Picking out one of the crystals that contain tellurium by its maximum zone-centre phonon frequency without LO shift

Let's find which of 10 crystals that contain tellurium reaches a maximum zone-centre phonon frequency without LO shift of 289.18 cm⁻¹, within 20.00 cm⁻¹. The maximum zone-centre phonon frequency without LO shift of each candidate comes from SevenNet-0 in SevenNet, one at a time.

We start with the mean atomic mass, which is known for all of them.

| candidate | mean atomic mass (u) |
|---|---|
| Al2TeC (R3m) | 48.4 |
| SnTeO4 (Cmmm) | 51.7 |
| Ba2TeO (P3m1) | 104.6 |
| SrMnTeO6 (P312) | 40.7 |
| HgPb2Te2Se (P3m1) | 158.2 |
| GaTlTeS (Fmmm) | 108.4 |
| CdSn2Pb3Te6 (Cmmm) | 144.8 |
| Ga2PbTe4 (I-4m2) | 122.4 |
| Ge3Bi2Te3Se3 (C2/m) | 114.1 |
| GeTeO4 (Cmmm) | 44.0 |

Earlier results for crystals that contain tellurium show that those with a higher mean atomic mass mostly have a lower maximum zone-centre phonon frequency without LO shift. That gives us a way to choose the next candidate. The first candidate is SrMnTeO6, which gives 633.41 cm⁻¹. Since that's too high, we look for a higher mean atomic mass. For Ba2TeO the mean atomic mass is 104.6 u, and the result is 279.08 cm⁻¹. This is close enough to the target of 289.18 cm⁻¹, so the search can stop with this crystal.